We look for a crystal with an elastic constant C12 of 51.91 GPa, within 3.00 GPa, among 11 crystals that contain germanium. Each candidate is calculated separately with PET-OMAD-S, using UPET. The table below gives the volume per atom of each candidate, taken from earlier calculations.

| candidate | structure | volume per atom (Å³) |
|---|---|---|
| NbGe2 | P6_222 | 15.9 |
| MgGeN2 | P3m1 | 12.0 |
| Ge5C | I-4m2 | 18.7 |
| LaSiGe | P6_3/mmc | 22.0 |
| MoGeO4 | I-4m2 | 11.8 |
| Si5Ge3PbC3 | P3m1 | 16.6 |
| Mg2HfGeSe6 | R3 | 23.0 |
| Ge5C3 | P3m1 | 14.7 |
| Si4GeC | P3m1 | 17.0 |
| Si5GeC4 | R3m | 12.4 |
| BaGe2 | CdI2 type | 26.9 |

Earlier results for crystals that contain germanium show that those with a larger volume per atom mostly have a lower elastic constant C12. This trend guides the choice of the next candidate.

The first calculation, for NbGe2, yields an elastic constant C12 of 55.36 GPa. To bring the value down toward the target, we move to a larger volume per atom with Si5Ge3PbC3, whose volume per atom is 16.6 Å³. Its result is 60.95 GPa. The calculation for Si5Ge3PbC3 did not follow the rule of thumb, as its result lies further from the target. The volume per atom is thus only a rough guide, and the search proceeds. Since the last result is too high, Ge5C is chosen next for its larger volume per atom of 18.7 Å³. The calculation gives 45.06 GPa. Joining the last two results with a straight line points to a volume per atom of about 17.8 Å³. Among those still untried, Si4GeC (17.0 Å³) is nearest, and its result is 52.45 GPa. That value is close enough to the target of 51.91 GPa, so this crystal is the one sought.